Task: among 15 crystals of space group R-3m that contain nitrogen, find one whose Young's modulus is 245.0 GPa, within 8.0 GPa. Candidates are computed one after another. We use MACE-MPA-0 in MACE. The table gives the formation energy for each candidate. These values come from earlier calculations.

```
candidate   formation energy (eV/atom)
Sc4GaN5                        -1.5754
TiTaNb2N4                      -1.1753
Hf5SnN8                        -1.3231
YSc2InN4                       -1.2967
NaLi3Nb4N8                     -0.8522
TaNb2VN4                       -0.9422
ScAl2CNO                       -1.6967
Hf4NbN5                        -1.6668
Zr2TiMo2N5                     -1.1036
Zr5C2N3                        -1.4461
YSc4N5                         -1.8828
VMoN2                          -0.6012
Zr2Ti2CN3                      -1.5266
TaNb3C2N2                      -0.7548
Zr6NbN7                        -1.6366
```

Earlier results for crystals of space group R-3m that contain nitrogen show a pattern. Those with a higher formation energy mostly have a lower Young's modulus. This guides the choice. The first candidate is Zr2Ti2CN3. Its Young's modulus comes out as 381.4 GPa. The value is too high. We choose TaNb3C2N2, whose formation energy is higher, at -0.7548 eV/atom. It returns 307.4 GPa. Too high. The next candidate needs a higher formation energy. We take VMoN2, at -0.6012 eV/atom. The result is 241.9 GPa. This matches the target of 245.0 GPa. The crystal sought is found after three runs.